## GaAlAs2 (P-4m2): finding the right share of As replaced by P for a target transverse speed of sound

Task: tune the share of As replaced by P until GaAlAs2 (P-4m2) has a transverse speed of sound of 3.28 km/s, within 0.05 km/s. All runs are SevenNet-l3i5 in SevenNet. The available settings are limited to 0, 25, 50, 75 and 100 %, and the answer must be sought among these.

Run 1 at 25 % gives 2.80 km/s.
That is too low, and one run doesn't show which way to go, so we tried 0 % next. It gives 2.62 km/s.
The linear estimate says about 92 %. We ran the nearest available setting, 100 %, and got 3.58 km/s.
Going by a linear estimate, about 69 %. The nearest setting is 75 %, giving 3.28 km/s.
This falls within the tolerance of the target, and the search ends after four runs.